# Which of the crystals that contain lead has the minimum direct gap we want?

In this exercise I search 10 crystals that contain lead for a minimum direct gap of 3.42 eV, within 0.10 eV, calculating one candidate at a time with r2SCAN in VASP 6.6.1.

Here is the volume per atom of each candidate, as known from previous calculations.

| candidate | structure | volume per atom (Å³) |
|---|---|---|
| CaZr2PbO6 | Cmmm | 13.7 |
| Tl2SnPbF6 | P4/mmm | 21.0 |
| ZrSnPb2O6 | P4/mmm | 13.9 |
| Pb5Se2S3 | R-3m | 27.8 |
| Ti2GePbO6 | P4mm | 13.2 |
| HfSi3PbO9 | P-6c2 | 13.7 |
| PbZrO3 | cubic perovskite | 14.3 |
| SrPb2TeO6 | Fm-3m | 15.3 |
| CdPbS2 | P-4m2 | 30.3 |
| MgAl4PbO8 | F-43m | 10.7 |

To pick candidates, I rely on what earlier results show for crystals that contain lead: those with a larger volume per atom mostly have a smaller minimum direct gap.

My first calculation is for Pb5Se2S3, which gives 0.67 eV.

Too low. The next candidate should have a smaller volume per atom, so I pick MgAl4PbO8 (10.7 Å³), which gives 3.37 eV.

This is the crystal I was looking for, so the search ends after two runs.